At which strain along [001] under uniaxial stress does the density of MgGeO3 (Pnma) reach 4.925 g/cm³, within 0.008 g/cm³? We answer this with PBE+D3 calculations in CP2K 2026.2. We can run calculations only at -3, -1.5, 0, +1.5 and +3 %.

At -1.5 %, the first calculation yields 5.049 g/cm³. The value so far is too high. Since stretching a crystal usually lowers its density, the search moves to +1.5 %, which gives 4.965 g/cm³.

From a linear estimate on the last two points, the target lies at about +2.9 %. The run at the nearest setting, +3 %, gives 4.923 g/cm³. This value falls within the tolerance, and the search concludes.